### Selection of a crystal with a given maximum zone-centre phonon frequency without LO shift from a set of crystals of space group P-6m2

Which of 12 crystals of space group P-6m2 has a maximum zone-centre phonon frequency without LO shift of 145 cm⁻¹, to within 20 cm⁻¹, is determined by calculating one candidate after another with MACE-MPA-0 in MACE 0.3.16.

The candidates are listed below together with their mean atomic masses, which are known in advance.

```
candidate,mean atomic mass (u)
Pt4SiGe,146.8
Ni3CuSn2,79.5
ZrMoCS,57.8
Y2Te2O,89.8
Ag2AuSn,132.9
Zr2HfTaN4,74.7
Li2NbCuO4,29.3
Ni4WMo3,88.3
Au3Pd3Sn2,143.4
GaCo2Pt2Ge,108.4
MnCo3,57.9
CoNiPd,74.7
```

For crystals of space group P-6m2, a higher mean atomic mass has been found in earlier results to go mostly with a lower maximum zone-centre phonon frequency without LO shift, and the selection was guided accordingly. A first calculation is performed for Ni4WMo3 and yields a maximum zone-centre phonon frequency without LO shift of 193 cm⁻¹. As the value exceeds the target, a candidate with a higher mean atomic mass is chosen, namely GaCo2Pt2Ge (108.4 u), which yields 215 cm⁻¹. The rule of thumb is not followed by GaCo2Pt2Ge, whose result moved away from the target. Factors other than the mean atomic mass therefore play a role, and the search is continued. A crystal with a higher mean atomic mass is required because the result lies above the target. Ag2AuSn, with a mean atomic mass of 132.9 u, is calculated next and gives 137 cm⁻¹. This is within the tolerance of the target, 145 cm⁻¹, and this crystal is therefore identified as the one sought. The search ended after three runs.